Among 10 crystals of space group C2/m, we search for one whose maximum zone-centre phonon frequency without LO shift is 252 cm⁻¹ within 20 cm⁻¹. The candidates are calculated one by one with PET-OMat-S, using UPET. We start from results that are already available. Earlier calculations give the following values of mean nearest-neighbour distance for the candidates.

<table>
<tr><th>candidate</th><th>mean nearest-neighbour distance (Å)</th></tr>
<tr><td>Sc2AlInN4</td><td>2.17</td></tr>
<tr><td>Ta2Nb3N5</td><td>2.17</td></tr>
<tr><td>Ti4CoIr7</td><td>2.61</td></tr>
<tr><td>ZrVNi4</td><td>2.49</td></tr>
<tr><td>Ge</td><td>2.48</td></tr>
<tr><td>Ba3MoO6</td><td>2.17</td></tr>
<tr><td>Ti5MoN6</td><td>2.10</td></tr>
<tr><td>Hf2Ta3</td><td>2.88</td></tr>
<tr><td>TiNbMo2O8</td><td>2.01</td></tr>
<tr><td>Co2AuBiO4</td><td>2.03</td></tr>
</table>

In crystals of space group C2/m, as earlier results show, the maximum zone-centre phonon frequency without LO shift mostly decreases as the mean nearest-neighbour distance becomes larger. This served as our guide in the search.

The search begins with Ba3MoO6. Its maximum zone-centre phonon frequency without LO shift is 710 cm⁻¹. To bring the value down, we take Hf2Ta3, which has a larger mean nearest-neighbour distance (2.88 Å). This gives 129 cm⁻¹. Since the value is too low, the next choice is Ti4CoIr7, with a smaller mean nearest-neighbour distance of 2.61 Å. Its result is 315 cm⁻¹. It is worth recording how this search ended. The runs completed so far, read alongside the search rule, indicate that the crystal we are looking for should have a mean nearest-neighbour distance between 2.61 Å and 2.88 Å. None of the remaining candidates lies in that window, so the search closes without a result. Of the crystals computed, Ti4CoIr7 came closest, with 315 cm⁻¹.